This entry records the search for a crystal, among 13 crystals that contain cadmium, with a mean nearest-neighbour distance of 2.939 Å, within 0.020 Å. The mean nearest-neighbour distance is calculated with PBE in SIESTA 5.4.2, one candidate at a time. The following table lists the candidates together with their mean atomic mass, which is already known.

| candidate | structure | mean atomic mass (u) |
|---|---|---|
| CdTe | wurtzite | 120 |
| Ca3CdPt3Pb | R-3m | 128 |
| Ti2Cd | I4/mmm | 69 |
| Cd3Hg3Se2S4 | P3m1 | 102 |
| Mn2ZnCd | P4/mmm | 72 |
| Cd2TeSe | P-3m1 | 108 |
| InCd2PO2 | I4/mmm | 67 |
| Cd4Te2SeS | P3m1 | 102 |
| Cd6SnTe6Se | Cm | 117 |
| K3Cd2Cl7 | I4/mmm | 49 |
| CdZnS2 | P3m1 | 60 |
| CdRuP2 | R3m | 69 |
| ZnCdO2 | P3m1 | 52 |

In earlier results for crystals that contain cadmium, those with a higher mean atomic mass have, for the most part, a larger mean nearest-neighbour distance. The selection of candidates takes this into account.

Calculated first, CdTe gives a mean nearest-neighbour distance of 2.851 Å.

Too low. The search turns to Ca3CdPt3Pb, whose mean atomic mass of 128 u is higher, and finds 2.951 Å.

This crystal therefore meets the target of 2.939 Å within the tolerance and is the one sought.